At which biaxial strain in the (0001) plane does the mean nearest-neighbour distance of Ga2In3P5 (R3m) reach 2.375 Å, within 0.002 Å? We answered this with calculations using LDA in CP2K. The available runs are restricted to -4.5, -3, -1.5 and 0 %, and intermediate settings were not computed.

The first run, at 0 %, gives 2.413 Å. Given that stretching a crystal usually moves its atoms apart, a value that is too high points toward -3 %, and the run there gave 2.387 Å.

The last two runs, joined by a straight line, suggest roughly -4.4 %, and the nearest setting we could use, -4.5 %, yields 2.374 Å. The target, 2.375 Å, is thus reached within the tolerance after three runs, and the search ends.